Question: which of 11 crystals of four elements has a band gap of 1.625 eV, within 0.070 eV? The band gap is calculated with LDA in GPAW, one candidate at a time. Before these calculations, each structure was relaxed with PBE. Each candidate's mean atomic mass, known in advance, is given below.

```
candidate           mean atomic mass (u)
GaInB2N4 (Pm)                      32.77
SrHfAl2O6 (P-3m1)                  41.61
AlGa2InP4 (Pm)                     50.64
Tl9SbAs2S9 (P3m1)                 114.26
Ni3PtSi3Ge (Pm)                    66.01
MgCd2MoO6 (I4/m)                   44.11
ZnHg3Se3S (R3m)                   117.02
ZrCuSiAs (P4/nmm)                  64.44
YAlGa2N4 (Pm)                      38.92
NaSnBr2Cl (P4/mmm)                 67.39
AlGa5Sb3As3 (P3m1)                 80.47
```

The choice uses a trend from earlier results for crystals of four elements: where the mean atomic mass is higher, the band gap is mostly smaller.

For AlGa2InP4, the first candidate, the band gap is 1.104 eV. To raise the result, the next crystal has a lower mean atomic mass: GaInB2N4, 32.77 u, giving 1.806 eV. The last two results give a linear estimate of about 37.38 u for the mean atomic mass. Among the rest, YAlGa2N4 (38.92 u) is nearest. It gives 1.582 eV. This is the crystal sought, and the search stops here after three runs.